Finding the pressure that gives Ta2O5 (I4/mmm) a chosen mean nearest-neighbour distance

At what pressure does Ta2O5 (I4/mmm) reach a mean nearest-neighbour distance of 1.889 Å, to within 0.003 Å? Calculations with PBEsol in Quantum ESPRESSO 7.5 answer this. Any answer must be taken from the settings that can actually be run, which are 0, 5, 10 and 20 GPa.

Starting at 20 GPa, the result is 1.844 Å. The value so far is too low. Since pressure usually brings the atoms closer together, the next run moves to 10 GPa, which gives 1.871 Å. A straight line through the last two runs reaches the target at about 3.3 GPa. The nearest available setting is 5 GPa, which gives 1.889 Å. The result lies within the tolerance, which ends the search after three runs.